## A target effective hole mass among crystals that contain aluminium

The question here is which of 13 crystals that contain aluminium has an effective hole mass of 1.39 mₑ, within 0.05 mₑ. We calculate the effective hole mass for one candidate at a time, using PBEsol in VASP. We start from results that are already available. Earlier calculations give the following values of band gap for the candidates.

| candidate | structure | band gap (eV) |
|---|---|---|
| AlInAs2 | I-42d | 0.7 |
| Al2Ga2InP5 | R3m | 1.1 |
| Al5B2As7 | R3m | 0.4 |
| Al2CO | I-42d | 1.8 |
| ScAl3N4 | Pm | 3.5 |
| Al2Ga3InAsN5 | P3 | 1.3 |
| YSc2Al2N5 | R-3m | 0.3 |
| AlIn3P4 | R3m | 1.0 |
| ScAl2In3N6 | P2/m | 1.0 |
| ZrAl2PbO6 | R32 | 2.1 |
| AlInHgTe2S2 | C2 | 0.7 |
| Al6As5P | Pm | 1.2 |
| AlGaB2P4 | P-42m | 0.6 |

In crystals that contain aluminium, as earlier results show, the effective hole mass is mostly larger when the band gap is larger. This served as our guide in the search.

1. First we calculate Al6As5P and obtain 0.25 mₑ.
2. Since the value is too low, the next choice is ZrAl2PbO6, with a larger band gap of 2.1 eV. Its result is 1.23 mₑ.
3. To bring the value up, we take ScAl3N4, which has a larger band gap (3.5 eV). This gives 2.99 mₑ.

The search is stopped at this point. Taken together, the results and the search rule place the band gap of the wanted crystal between 2.1 eV and 3.5 eV, with 1.39 mₑ as the aim. No untried candidate has a band gap inside that interval. The nearest value we obtained was 1.23 mₑ, for ZrAl2PbO6.